The 10 candidates are crystals that contain germanium, and the aim is an electronic permittivity of 3.4 within 0.1. Calculations use PBEsol in VASP, one candidate per run. Values of band gap from earlier calculations are given for each candidate in the table below.

| candidate | structure | band gap (eV) |
|---|---|---|
| TiPtGe | half-Heusler | 0.89 |
| SiGe6O8 | F-43m | 2.29 |
| Mg3ZnGe2O8 | P-3m1 | 2.80 |
| RbGeCl3 | P2_1/m | 3.53 |
| GeSb2O6 | P-31m | 1.42 |
| TiGeN2O | Cc | 2.58 |
| MgZn3Ge2O8 | R-3m | 1.63 |
| Ti2GePbO6 | P4mm | 1.28 |
| CsGeF3 | R3c | 4.10 |
| KSrGeO3F | P-6m2 | 2.73 |

Earlier results for crystals that contain germanium show that those with a larger band gap mostly have a lower electronic permittivity. This was used to guide the choice.

For TiPtGe, taken first, the electronic permittivity is 19.1. The value lies above the target. A larger band gap is therefore sought, and CsGeF3, at 4.10 eV, gives 2.6. Since the last value falls short of the target, a candidate with a smaller band gap is chosen. RbGeCl3 (3.53 eV) gives 3.1. The value lies below the target. A smaller band gap is therefore sought, and Mg3ZnGe2O8, at 2.80 eV, gives 3.4. The target of 3.4 is met by this crystal. The search is complete after four runs.